### Setting the band gap of Mg2SeS (P3m1) by varying the strain along [0001] under uniaxial stress

The task is to find the strain along [0001] under uniaxial stress at which Mg2SeS (P3m1) has a band gap of 2.56 eV, to within 0.01 eV. Each run uses LDA in ABINIT 10.8.3. The geometries are those obtained by relaxing each crystal with PBEsol. Runs can only be done at -1, 0, +1 and +2 %. Nothing in between is available.

The search begins at 0 %, with a result of 2.62 eV. With the value too high and no trend from one run, the next calculation at +2 % gives 2.50 eV. A straight line through the two latest runs crosses the target at about +1.0 %. The run at +1 %, nearest to this, gives 2.56 eV. The target of 2.56 eV is met within the tolerance, and the search finishes after three runs.

For reference, the runs are collected here in the order in which they were carried out.

```
strain (%)  band gap (eV)
0                    2.62
2                    2.50
1                    2.56
```